The bulk modulus should be 51.01 GPa, within 0.90 GPa. Candidates: 8 crystals that contain tin, calculated in turn with LDA in CP2K.

The table lists the mean nearest-neighbour distance of each candidate, taken from earlier calculations.

\begin{tabular}{lr}
\hline
candidate & mean nearest-neighbour distance (Å) \\
\hline
GeSn2C (Pmm2) & 2.2033 \\
Si3Ge5Sn2 (Imm2) & 2.4163 \\
CdSnTeSe (P4mm) & 2.8399 \\
Ge2SnS3 (P3m1) & 2.5995 \\
SnPb3Te4 (Pm-3m) & 3.1631 \\
Ca6SnBiN2 (Fm-3m) & 2.5988 \\
GeSn (wurtzite) & 2.6014 \\
Si5Sn3 (P-43m) & 2.4437 \\
\hline
\end{tabular}

In earlier results for crystals that contain tin, mean nearest-neighbour distance and bulk modulus mostly move in opposite directions: a larger mean nearest-neighbour distance goes with a lower bulk modulus. The next candidate is chosen on that basis. Si5Sn3 is calculated first and gives 72.61 GPa. To bring the value down, CdSnTeSe is chosen for its larger mean nearest-neighbour distance (2.8399 Å). Result: 50.75 GPa. CdSnTeSe meets the target with 50.75 GPa.